The aim here is to find the share of Na replaced by Li at which NaRhO2 (R-3m) attains a Poisson's ratio of 0.3269, to within 0.0030. The answer comes from calculations with PBEsol, run in VASP 6.6.1. Within this study, a crystal can be computed at 0, 33.3, 66.7 and 100 % only.

The search begins at 66.7 %, where the result is 0.3004.
This is too low, and a single run does not show which way to go, so a second run is made at 0 %. It gives 0.2703.
The last step went the wrong way, so the next run is at 100 %, on the other side. It gives 0.3271.
That meets the target: at 100 %, the value is 0.3271, and the search ends after three runs.
Interpolation suggests that the precise value of 0.3269 lies at around 99.8 %.